Calculations with PBEsol in VASP 6.6.1 were used to find the biaxial strain in its plane at which the ionisation energy of Hf2TiS6 (single layer) is 6.20 eV, within 0.01 eV. Only -1.5, -0.75, 0, +0.75 and +1.5 % can be run, and nothing in between.

At 0 % the result is 6.09 eV. Too low. With a single point the direction is unknown, so a second run at +0.75 %: 6.16 eV. A straight-line estimate through the last two runs gives about +1.18 %. Running the nearest setting, +1.5 %, yields 6.22 eV. Result: no match. The neighbouring settings +0.75 % and +1.5 % straddle 6.20 eV, and neither is within the tolerance. +1.5 % is nearest, at 6.22 eV, and a linear estimate between them places the target at about +1.25 %.